**A computational search of films that contain silicon for a specified work function**

The work function is to be calculated, candidate by candidate, for 9 films that contain silicon until one matches 4.7 eV within 0.1 eV. All runs use PBEsol in VASP. The candidates and their mean nearest-neighbour distance, as obtained in earlier calculations, are:

```
candidate      crystal structure                    film  mean nearest-neighbour distance (Å)
Cr4AlSi(110)                   –  8 Å, Si at the surface                                2.341
HfTiSi4(110)                F222                   8.4 Å                                2.534
SrAlSi(11-20)              P-6m2                   4.2 Å                                2.674
Pt2Si(010)                  Pnma                   7.3 Å                                2.408
TiSi(010)                   Cmmm                  12.4 Å                                2.618
PdSi(100)                   Pnma                  13.9 Å                                2.414
TiPtSi2(100)              Pmn2_1                   8.1 Å                                2.494
TiSiGe(001)                 C2/c                   4.3 Å                                2.501
PdPtSiGe(010)             P2_1/m                   5.4 Å                                2.411
```

For films that contain silicon, a smaller work function has mostly been found together with a larger mean nearest-neighbour distance, and the selection relies on this. The search begins with TiSi(010). Its calculated work function is 3.6 eV. This is too low, so a crystal with a smaller mean nearest-neighbour distance follows: PdPtSiGe(010), with 2.411 Å. It gives 4.7 eV. The search concludes with this crystal, which matches the target.